# A target band gap among crystals that contain sulfur

Which of 9 crystals that contain sulfur has a band gap of 3.480 eV, within 0.010 eV? We calculate the band gap for one candidate at a time with OFR2 in VASP. Before the calculations, each structure was relaxed using HSE06+D3. Below, the candidates are listed with their known mean atomic mass.

```
candidate        mean atomic mass (u)
In4Sb4Se3S (Cm)                101.27
In2Sb2SeS (Pm)                  97.37
SbS2 (C2/m)                     61.96
BiSbS4 (Cm)                     76.50
InSbS (Pm)                      89.55
BiS2 (C2/m)                     91.03
InS (R-3m)                      73.44
H4CSN2 (Pnma)                    9.51
In4Sb4SeS3 (Cm)                 93.46
```

For crystals that contain sulfur, earlier results link a higher mean atomic mass to a smaller band gap in most cases. The choice of candidates follows this rule.

1. The search begins with InSbS, which gives 0.930 eV.
2. Since the value is below the target, the next choice is SbS2, whose mean atomic mass is lower at 61.96 u. The result is 1.212 eV.
3. The result falls short of the target. We pick a crystal with a lower mean atomic mass, H4CSN2 at 9.51 u, and obtain 3.482 eV.

With this result the target of 3.480 eV is met, and the search among the crystals is complete.